# The biaxial strain in the (001) plane needed for a given minimum direct gap of Mg2ZnCdSeS3 (Cm)

This section finds the biaxial strain in the (001) plane at which the minimum direct gap of Mg2ZnCdSeS3 (Cm) comes to 1.865 eV, within 0.001 eV, using calculations with LDA in CP2K. Calculations are available only at -2.4, -1.2, 0, +1.2 and +2.4 %.

The calculation at 0 %, the first in the series, gives 1.821 eV. The value is too low, and a single run does not tell which direction to take, so a second run follows at -2.4 %, giving 1.868 eV. The target lies between the results at -2.4 % and 0 %, so the next run is at -1.2 %, between the two. It gives 1.865 eV. That is close enough to the target of 1.865 eV, and the search stops here.